## Finding the thickness of a film with (11-20) faces at which GaInBiAs (R3m) reached a chosen ionisation energy

For GaInBiAs (R3m), the thickness of a film with (11-20) faces was varied to bring the ionisation energy to 4.394 eV, within 0.020 eV. Each run was a PBEsol calculation in the unnamed code. We were able to run the calculations at 4.4, 6.6, 8.8 and 11 Å and at no other settings.

The search began at 4.4 Å, with a result of 4.718 eV.

The value from the first run was too high, and that run had been made at one end of the range of settings. This left only settings on one side, and of these 8.8 Å was run next, giving 4.444 eV.

The last step had gone in the right direction but not far enough, so the next run was at 11 Å, further on. This gave 4.404 eV.

The result was within the tolerance, and the search ended here after three runs.